**Finding a crystal with a chosen maximum zone-centre phonon frequency without LO shift among crystals of four elements**

The task is to find, among 14 crystals of four elements, a crystal whose maximum zone-centre phonon frequency without LO shift is 300.00 cm⁻¹ within 20.00 cm⁻¹. The calculations use PET-MAD-S 1.6+D3(BJ) in UPET 0.3.1. They are done one candidate at a time. The following table lists the bulk modulus of the candidates. All values come from earlier calculations.

<table>
<tr><th>candidate</th><th>bulk modulus (GPa)</th></tr>
<tr><td>BiSb3Te4Se2 (Cm)</td><td>28</td></tr>
<tr><td>BaLiTeF (P4/nmm)</td><td>40</td></tr>
<tr><td>YSc2Al2N5 (R3m)</td><td>208</td></tr>
<tr><td>AlIn4Sb2P3 (R3m)</td><td>58</td></tr>
<tr><td>Be2Cd2SeS3 (Pmm2)</td><td>74</td></tr>
<tr><td>Rb4TiPtCl12 (P-3m1)</td><td>17</td></tr>
<tr><td>Ga4Tl4Se7S (Pm)</td><td>30</td></tr>
<tr><td>Ga2In2SeS3 (P3m1)</td><td>34</td></tr>
<tr><td>Cd6TeSe2S3 (Cm)</td><td>53</td></tr>
<tr><td>ScBiTeSe2 (R3m)</td><td>38</td></tr>
<tr><td>WMoTe2Se2 (Pmn2_1)</td><td>40</td></tr>
<tr><td>In8Te2Se5S (P3m1)</td><td>28</td></tr>
<tr><td>MgZnCd4Te6 (Cm)</td><td>41</td></tr>
<tr><td>YGaIn2N4 (Cm)</td><td>137</td></tr>
</table>

Among crystals of four elements, a higher bulk modulus mostly goes with a higher maximum zone-centre phonon frequency without LO shift. Earlier results show this. It guides which candidate to try next.

Starting with MgZnCd4Te6, we obtain 266.18 cm⁻¹. Too low. The next choice is Cd6TeSe2S3, whose bulk modulus is higher, at 53 GPa. Its result is 287.94 cm⁻¹. This is the crystal we were looking for. Its result matches the target, 300.00 cm⁻¹.